**Screening crystals that contain aluminium for a chosen maximum instantaneous d-shell moment**

The target is a maximum instantaneous d-shell moment of 1.073 μB, within 0.040 μB. The candidates are 12 crystals that contain aluminium. Each is calculated in turn with PBEsol+DMFT in w2dynamics. A separate relaxation with r2SCAN gave the crystal structures. The DMFT results are for the paramagnetic state at 600 K. The maximum lasting d-shell moment of every candidate is known from earlier calculations. It is shown below.

| candidate | max. lasting moment of a d shell (μB) |
|---|---|
| NbAlCo2 (Heusler) | 0.571 |
| Al2RhIr (Heusler) | 0.042 |
| TiAl (Pmma) | 0.291 |
| Cr4AlGa (P4/nmm) | 0.304 |
| AlNi (P2_13) | 0.042 |
| AlCo5Si4 (P4/mmm) | 0.283 |
| V6AlSn (Pm-3) | 0.443 |
| Al4CoCu (C2/m) | 0.065 |
| Al2NiAg (Heusler) | 0.013 |
| Al3Rh (P6_3/mmc) | 0.000 |
| Al3Rh2 (P-3m1) | 0.027 |
| TiTaAlC (P-6m2) | 0.053 |

For crystals that contain aluminium, maximum lasting d-shell moments and maximum instantaneous d-shell moments mostly rise together in earlier results. So a larger maximum lasting d-shell moment points to a larger maximum instantaneous d-shell moment. The choice follows this rule.

First candidate: V6AlSn, with a maximum instantaneous d-shell moment of 1.949 μB. Too high. The next candidate needs a smaller maximum lasting d-shell moment. We take Al3Rh, at 0.000 μB. The result is 1.109 μB. The search ends with Al3Rh. Its value, 1.109 μB, meets the target. It took two runs.